The question is which thickness of a film with (001) faces brings the mean nearest-neighbour distance of Pd3B (Pnma) to 2.042 Å, within 0.003 Å. Each run uses PBEsol in VASP 6.6.1. Runs can be made at 4.8, 7.2, 9.7 and 12.1 Å and at no other settings.

Starting at 9.7 Å gives 2.095 Å.

The value exceeds the target, and the right direction is not yet clear. At 4.8 Å, the result is 2.042 Å.

The result lies within tolerance, and the search is complete after two runs.